At what biaxial strain in the (001) plane does the band gap of Y3ZnTlP4 (P-43m) reach 0.834 eV, within 0.004 eV? We answer this with WC calculations in SIESTA. We can carry out calculations at -1.6, -0.8, 0, +0.8 and +1.6 %, and at no other settings.

The run at 0 % comes out at 0.872 eV. The value lies above the target, so a second point at -1.6 % was calculated to fix the direction. It gives 0.794 eV. From the last two runs, a linear estimate gives roughly -0.78 %. The run at -0.8 %, the closest available, yields 0.833 eV. That is within the tolerance of the target, so the search stops here.

For reference, the table below gives every run in the order it was made.

```
strain (%)	band gap (eV)
0	0.872
-1.6	0.794
-0.8	0.833
```